## A target formation energy among crystals of space group C2/m

Among 10 crystals of space group C2/m, we looked for one with a formation energy of -0.87 eV/atom, allowing 0.10 eV/atom, and evaluated the candidates one by one with r2SCAN in the unnamed code.

From earlier calculations, the candidates have the following values of mean nearest-neighbour distance.

```
candidate,mean nearest-neighbour distance (Å)
HfW2SnS8,2.44
In2NiCu,2.60
BaW2O6,1.99
ZnSnO2,2.09
HfCd2SnO6,2.08
MgZn2C3N6,1.46
Na7Ag2P3,2.59
TiMo2SnTe8,2.76
WGeSn,2.74
Ba2LaSbO6,2.19
```

The choice is guided by earlier results for crystals of space group C2/m, in which a larger mean nearest-neighbour distance mostly came with a higher formation energy.

We started with ZnSnO2, which gives -1.17 eV/atom. Since the result is too low, we chose Ba2LaSbO6, whose mean nearest-neighbour distance is larger at 2.19 Å, and obtained -2.86 eV/atom. The result for Ba2LaSbO6 moved away from the target, against the rule of thumb, so the mean nearest-neighbour distance is clearly not all that counts. We continued the search nonetheless. Since the result is too low, we chose TiMo2SnTe8, whose mean nearest-neighbour distance is larger at 2.76 Å, and obtained -0.27 eV/atom. A straight line through the last two results puts the target at a mean nearest-neighbour distance of about 2.63 Å. Of the remaining candidates, In2NiCu (2.60 Å) comes nearest, and it gives -0.16 eV/atom. Against the rule of thumb, In2NiCu took the value further from the target, which shows that the mean nearest-neighbour distance alone does not decide the outcome. The search went on. Since the result is too high, we chose HfW2SnS8, whose mean nearest-neighbour distance is smaller at 2.44 Å, and obtained -0.83 eV/atom. HfW2SnS8 gives -0.83 eV/atom, which meets the target of -0.87 eV/atom after five runs.